### Identifying a crystal with a given density among crystals of space group C2

Using GFN1-xTB in tblite 0.8.0, we calculated the density for one candidate at a time in order to find which of 17 crystals of space group C2 reaches 4.6 g/cm³ within 0.1 g/cm³.

Below, the candidates are listed together with their previously known mean atomic mass.

<table>
<tr><th>candidate</th><th>mean atomic mass (u)</th></tr>
<tr><td>Al2Ga2SbAs2P</td><td>62</td></tr>
<tr><td>Al3InAs2P2</td><td>51</td></tr>
<tr><td>In6SbAsP4</td><td>84</td></tr>
<tr><td>AlGaAsP</td><td>51</td></tr>
<tr><td>Al5As2P3</td><td>38</td></tr>
<tr><td>AlGa3In2P6</td><td>54</td></tr>
<tr><td>Al5In3As2P6</td><td>51</td></tr>
<tr><td>Al2Ga4SbAs4P</td><td>65</td></tr>
<tr><td>Si2Ge3Sn6Pb</td><td>99</td></tr>
<tr><td>Al2GaIn2P5</td><td>51</td></tr>
<tr><td>Si5Ge6Sn</td><td>58</td></tr>
<tr><td>In3As2P</td><td>88</td></tr>
<tr><td>AlGa2In3P6</td><td>58</td></tr>
<tr><td>Al3Ga2As5</td><td>60</td></tr>
<tr><td>Al2Ga2SbAs3</td><td>67</td></tr>
<tr><td>B5As2P3</td><td>30</td></tr>
<tr><td>Cd2Cu3AgI8</td><td>110</td></tr>
</table>

The selection relied on a trend seen in earlier results for crystals of space group C2, in which a higher mean atomic mass usually accompanies a higher density.

The first candidate, In3As2P, gave a density of 5.3 g/cm³. To lower the value, a candidate with a lower mean atomic mass was selected. Al2Ga2SbAs3, with 67 u, gave 4.7 g/cm³. This crystal thus satisfies the target of 4.6 g/cm³ and concludes the search.